From 11 crystals with the Heusler structure, a crystal is to be identified whose elastic constant C44 is 98.4 GPa, within 3.0 GPa. The elastic constant C44 is obtained one candidate at a time from PBE calculations in VASP. The mean nearest-neighbour distance of each candidate is known from earlier calculations and is listed below.

| candidate | mean nearest-neighbour distance (Å) |
|---|---|
| TiTaCu2 | 2.6832 |
| MnFe2Si | 2.4179 |
| PrMg2Cd | 3.1747 |
| LiGa2Ni | 2.5660 |
| Li2AlIn | 2.8324 |
| LiGa2Pt | 2.6758 |
| MgFeCo2 | 2.5160 |
| AlRu2Mo | 2.6478 |
| ZrCdCu2 | 2.7782 |
| LiGa2Pd | 2.6816 |
| PrMgCd2 | 3.1974 |

Among crystals with the Heusler structure, the elastic constant C44 has in earlier results mostly fallen as the mean nearest-neighbour distance rises, and the search is guided accordingly.

The first candidate is LiGa2Pt, whose elastic constant C44 comes out as 61.2 GPa.

The result lies below the target. The next choice is therefore MnFe2Si, whose mean nearest-neighbour distance of 2.4179 Å is smaller. Its result is 170.2 GPa.

The last two results suggest, by a linear estimate, a mean nearest-neighbour distance of about 2.5878 Å. LiGa2Ni is closest among those left, at 2.5660 Å. It yields 79.1 GPa.

The last two results, joined by a straight line, point to a mean nearest-neighbour distance of about 2.5346 Å. The nearest candidate left is MgFeCo2 (2.5160 Å), which gives 97.7 GPa.

The search is thus complete: this crystal meets the requirement within the tolerance.